A step-by-step screen of crystals of space group I-4m2 for a wanted longitudinal speed of sound

The task is to pick out, from 11 crystals of space group I-4m2, one that has a longitudinal speed of sound of 6.6 km/s within 0.2 km/s. We calculate the longitudinal speed of sound for a single candidate at a time with PBEsol, run in the unnamed plane-wave code. The table below lists the volume per atom of all candidates, taken from calculations done earlier.

| candidate | volume per atom (Å³) |
|---|---|
| Hf2TiSiO8 | 11.412 |
| Zr2HfNbN4 | 11.361 |
| Mg3Te2Se | 30.787 |
| ZrPtRuSi2 | 15.361 |
| SiGeSn2O8 | 11.094 |
| LiIn2BiSe2 | 29.392 |
| Hf2TiTaN4 | 10.683 |
| SrTiNiAs2 | 19.540 |
| Mg2Zn2CdTe5 | 31.266 |
| Nb4CN2 | 11.907 |
| LuScAs2O8 | 12.039 |

We can let earlier results guide the search. Among crystals of space group I-4m2, those with a larger volume per atom have mostly shown a lower longitudinal speed of sound.

Our first choice is LiIn2BiSe2. Its longitudinal speed of sound turns out to be 3.0 km/s. That falls short of the target, so we move to a smaller volume per atom and calculate SiGeSn2O8 (11.094 Å³). The result is 7.2 km/s. A linear estimate from the last two results gives a volume per atom of about 13.708 Å³. The closest remaining candidate is ZrPtRuSi2, at 15.361 Å³. The result is 6.0 km/s. From a linear estimate based on the last two results, the target lies at a volume per atom of about 13.228 Å³. Among those left, LuScAs2O8 is nearest (12.039 Å³) and gives 6.5 km/s. With this result we have found the crystal we were after, and no further calculations are needed. In total, the search for 6.6 km/s took four runs.